The search covers 12 crystals of space group I-4m2 for a maximum zone-centre phonon frequency without LO shift of 448 cm⁻¹, within 20 cm⁻¹. Each candidate is run separately with PBEsol in SIESTA. The table lists the mean nearest-neighbour distance of each candidate, as known from earlier calculations.

```
candidate	mean nearest-neighbour distance (Å)
Zn2Cd3TeS4	2.4630
GaSb2P3	2.5178
NiCu2Ag	2.5984
HfNbO4	2.0392
Sn4Pb	2.8682
In5Sb3As2	2.7425
Mg7Se2S5	2.4885
NbRuO4	1.9953
TlAuTe2	2.9011
In3AsN2	2.2817
InGeBiTe4	2.9939
In3As2P	2.6123
```

Earlier results for crystals of space group I-4m2 show that a larger mean nearest-neighbour distance mostly goes with a lower maximum zone-centre phonon frequency without LO shift, which guides the choice. Starting with In5Sb3As2, the calculated maximum zone-centre phonon frequency without LO shift is 207 cm⁻¹. To go up, the next choice is In3AsN2, whose mean nearest-neighbour distance of 2.2817 Å is smaller. It gives 470 cm⁻¹. To come down, the next choice is Zn2Cd3TeS4, whose mean nearest-neighbour distance of 2.4630 Å is larger. It gives 308 cm⁻¹. Outcome: none. By the search rule and the results so far, the mean nearest-neighbour distance should lie between 2.2817 Å and 2.4630 Å. No remaining candidate has a mean nearest-neighbour distance in that interval. The nearest value came from In3AsN2 (470 cm⁻¹).